**Selecting one of the crystals of space group P4/mmm by its maximum atomic spin moment**

In this exercise, the maximum atomic spin moment of 12 crystals of space group P4/mmm is calculated candidate by candidate with r2SCAN in the unnamed plane-wave code, until one is found at 0.857 μB within 0.100 μB. Before these calculations, the structures were relaxed with a different method, PBE. For each candidate, the density of states at the Fermi level has already been calculated. The table gives these values.

| candidate | DOS at the Fermi level (states/eV per atom) |
|---|---|
| FeCoPd2 | 0.45 |
| RbYV2O6 | 0.28 |
| CsYCr2O6 | 0.18 |
| Mn6AlAuC2 | 0.55 |
| Fe5Co2Ni3 | 0.82 |
| Sr2ZrVO6 | 0.20 |
| AlGaFe2 | 1.02 |
| Mn6GaAuC2 | 0.43 |
| Mn6InAuC2 | 0.41 |
| Fe5Co2Pd3 | 0.45 |
| FeCoNi2 | 0.62 |
| Sr2ZrRuO6 | 0.24 |

Among crystals of space group P4/mmm, a higher density of states at the Fermi level has mostly gone together with a larger maximum atomic spin moment in earlier results. We use this tendency to choose among the candidates.

1. We begin with Fe5Co2Ni3, for which the calculation gives 2.993 μB.
2. Too high a value calls for a lower density of states at the Fermi level. The next candidate is RbYV2O6, at 0.28 states/eV per atom, and it yields 0.845 μB.

This crystal is therefore the one sought, and the search ends here.